### Tuning the lattice parameter c of CO2 (P3_221) by pressure

For CO2 (P3_221), the pressure is sought at which the lattice parameter c equals 4.573 Å within 0.002 Å. All runs use PBE in Quantum ESPRESSO 7.5. Runs exist for 0, 2.5, 5, 7.5 and 10 GPa only.

The search begins at 5 GPa, with a result of 4.597 Å. Given that pressure usually shortens the lattice parameters, and that the present result is too high, the search continues with 10 GPa. The value there is 4.574 Å. The search is complete after two runs, since the result lies within the tolerance.